We searched for the pressure that gave HfSeS (C2/m) a lattice parameter c of 6.3678 Å, within 0.0080 Å. The calculations used rev-vdW-DF2 in CP2K 2026.2. Runs were possible only at 0, 1.5, 3, 4.5 and 6 GPa.

At 1.5 GPa, the first run gave 6.3238 Å. Pressure usually shortens the lattice parameters. The value so far was too low, so this fixed the side to search. We ran 0 GPa and obtained 6.3688 Å. This was within the tolerance. The search stopped. Interpolating between the runs, exactly 6.3678 Å would have been reached at about 0.03 GPa.